Target: a lattice parameter a of 4.110 Å for Al3Pt2 (P-3m1), to within 0.006 Å. Variable: pressure. Calculations: r2SCAN, GPAW. Calculations are available only at 0, 5, 10 and 15 GPa.

An initial calculation at 0 GPa gives 4.221 Å. It is known that pressure usually shortens the lattice parameters. As the value so far is too high, the search continued with 5 GPa. The result was 4.179 Å. A straight line through the last two results puts the target near 13.2 GPa. At 15 GPa, the nearest setting available, the value is 4.109 Å. This meets the target within the tolerance. No further runs were made.